The question is which of 11 crystals of space group P1 has a mean nearest-neighbour distance of 2.632 Å, within 0.020 Å. The mean nearest-neighbour distance is calculated one candidate at a time with rev-vdW-DF2 in VASP.

Below, the candidates are listed with their known mean atomic mass.

| candidate | mean atomic mass (u) |
|---|---|
| P8TeSe11 | 62 |
| TaNbS4 | 67 |
| Si2Sb2TeS5 | 59 |
| In4Se3S | 91 |
| SnSb2TeSe3 | 104 |
| P8Se11O | 57 |
| Si2Te3S | 79 |
| AlIn3Se4 | 86 |
| Ge4Sn4Se7S | 84 |
| Re2S4Cl5 | 62 |
| Bi3Sb3Te3Se4S2 | 117 |

Earlier results for crystals of space group P1 show that those with a higher mean atomic mass mostly have a larger mean nearest-neighbour distance. This trend guides the choice of candidates.

The calculation for SnSb2TeSe3 comes first. It yields 2.910 Å.

This is too high. A crystal with a lower mean atomic mass is next: Si2Te3S, with 79 u. It gives 2.359 Å.

A straight line through the last two results puts the target at a mean atomic mass of about 91 u. Of the crystals left, In4Se3S comes nearest with 91 u, and it gives 2.645 Å.

This matches the target of 2.632 Å within the tolerance. It is the crystal that was sought.